The question is simple: for which strain along [010] under uniaxial stress does the band gap of AlGaO3 (Cm) come to 2.943 eV, within a margin of 0.004 eV? Calculations with PBE in VASP supply the answer. Only certain settings are open to the calculations here, namely -1, 0, +1 and +2 %.

Starting at 0 %, we obtain 2.918 eV. Too low, then. Since one result says nothing about the direction of change, a further run follows at +2 %, producing 2.861 eV.

If the last two results are joined by a straight line, the target lies at about -0.9 %. The nearest setting available, -1 %, gives 2.943 eV. The result is within the tolerance, so the search finishes after three runs.